The density of MgGeAs2 (I-42d) is to be brought to 4.533 g/cm³, with a tolerance of 0.020 g/cm³, by varying the share of As replaced by Sb. All values are obtained from PET-OMat-S+D3(BJ) calculations in UPET 0.3.1. Calculations can be carried out at the following settings only: 0, 25, 50, 75 and 100 %.

The search is begun at 75 %, where 4.490 g/cm³ is found.

A value below the target is obtained, and a second point is needed to see the trend. At 100 %, the result is 4.540 g/cm³. The result agrees with the target within the tolerance, so the search is stopped after two runs.